Search over biaxial strain in the (001) plane for a target volume per atom in GeBiSbTe4 (C2/m)

At which biaxial strain in the (001) plane does the volume per atom of GeBiSbTe4 (C2/m) come to 31.203 Å³, within 0.050 Å³? The question was answered with PET-OMat-S calculations carried out in UPET. Runs are available at -2, -1, 0, +1 and +2 % and at no other settings, which means the setting in question can only be one of these.

The search begins at 0 %, where the result is 31.283 Å³.

It is known that stretching a crystal usually gives it more volume. With the current value too high, this pointed the search toward -2 %, and the run there gave 30.855 Å³.

The target now lies between the results at -2 % and 0 %, so the next run is made at -1 %, between the two, and gives 31.055 Å³.

The search ended without a setting inside the tolerance. Between the neighbouring settings -1 % and 0 %, the results bracket 31.203 Å³, yet both miss it by too much. The closest is 0 % with 31.283 Å³, while linear interpolation places the target near -0.4 %.